On the thickness of a hydrogen-capped film with (111) faces required for a prescribed minimum direct gap of Ge (diamond)

This section determines the thickness of a hydrogen-capped film with (111) faces at which the minimum direct gap of Ge (diamond) equals 0.29 eV to within 0.01 eV, using LDA calculations in GPAW. Calculations can be carried out only at 9.8, 13, 16.3 and 19.5 Å.

At 9.8 Å, the first calculation yields 0.47 eV.

The search began at an extreme of the available settings. The value obtained there was too high, which leaves only settings on one side. Of these, 13 Å is taken next and gives 0.36 eV.

The last step went in the right direction but not far enough. The next run, at 16.3 Å, further along, gives 0.29 eV.

Since this is within the tolerance, the search terminates here, having required three runs.

The runs described above are listed below in the order in which they were performed.

\begin{tabular}{lr}
\hline
thickness (Å) & minimum direct gap (eV) \\
\hline
9.8 & 0.47 \\
13 & 0.36 \\
16.3 & 0.29 \\
\hline
\end{tabular}